Selecting one of the films that contain sulfur by its minimum direct gap

This search goes through 10 films that contain sulfur to find a minimum direct gap of 2.829 eV within 0.070 eV. The calculations use PBEsol in Quantum ESPRESSO 7.5, one candidate at a time. The table below gives the mean nearest-neighbour distance of each candidate. All values come from earlier calculations.

| candidate | crystal structure | film | mean nearest-neighbour distance (Å) |
|---|---|---|---|
| PbS(001) | rock salt | 14.7 Å | 2.826 |
| HfSO(001) | P2_13 | 11.3 Å | 2.164 |
| MgCd2S3(11-20) | P3m1 | 8.2 Å | 2.434 |
| CdZnS2(110) | I-42d | 7.9 Å | 2.325 |
| ZrSO(001) | P2_13 | 11.4 Å | 2.177 |
| CsSO2F(010) | Pnma | 9.5 Å | 1.856 |
| ZnCd2SeS2(010) | Imm2 | 12.2 Å | 2.394 |
| Hg3SeS2(100) | I-4m2 | 4.2 Å | 2.483 |
| BaS(110) | rock salt | 11.2 Å | 3.069 |
| LiZnPS4(100) | I-4 | 5.7 Å | 2.110 |

We rely on a trend found in earlier results for films that contain sulfur. A larger mean nearest-neighbour distance there mostly comes with a smaller minimum direct gap. This trend informs which candidate to try.

Starting with BaS(110), the result is 1.583 eV.

Too low a result calls for a smaller mean nearest-neighbour distance. The candidate MgCd2S3(11-20), at 2.434 Å, gives 2.092 eV.

The result is below the target. A smaller mean nearest-neighbour distance is chosen next: HfSO(001), with 2.164 Å, which gives 2.151 eV.

This result is too low, so the next candidate should have a smaller mean nearest-neighbour distance. It is CsSO2F(010), with a mean nearest-neighbour distance of 1.856 Å, and gives 4.047 eV.

A straight line through the last two results puts the target at a mean nearest-neighbour distance of about 2.054 Å. Of the remaining candidates, LiZnPS4(100) comes nearest, with 2.110 Å. It gives 2.784 eV.

This crystal meets the target within the tolerance. The search is complete.